For NaSbF6 (Fm-3m), we search for the pressure that gives a band gap of 6.785 eV within 0.020 eV, using r2SCAN in GPAW 26.7.0. A run is possible at 0, 1.5, 3 and 6 GPa, and at no setting in between or beyond.

The first run, at 0 GPa, gives 6.465 eV.
The search opens at the extreme setting, and the result falls short of the target. Settings on one side are all that is left, and the next run, at 3 GPa, yields 6.639 eV.
A linear estimate from the last two runs puts the target near 5.5 GPa. We run at 6 GPa, the closest setting available, and obtain 6.791 eV.
At 6 GPa, with 6.791 eV, the search reaches its target of 6.785 eV. It takes three runs.